We want to know at which biaxial strain in the (010) plane the volume per atom of Ge2Sn2Te3S (Cm) comes to 28.053 Å³, allowing 0.080 Å³ either way. PBE calculations in VASP will tell us. The settings you can choose from are -2, -1, 0, +1 and +2 %, and nothing in between can be run.

Our first run is at 0 %. The result is 28.751 Å³. We move to -1 %, since the value so far is too high and stretching a crystal usually gives it more volume. This run gives 28.322 Å³. From a straight line through the last two points, the target should lie near -1.6 %. The closest setting we can use is -2 %, and there the result is 27.898 Å³. No setting reaches the target. The neighbouring settings -2 % and -1 % give results on either side of 28.053 Å³, but neither is within the tolerance. The closest is -2 %, with 27.898 Å³. A straight line between the two results reaches 28.053 Å³ at about -1.6 %.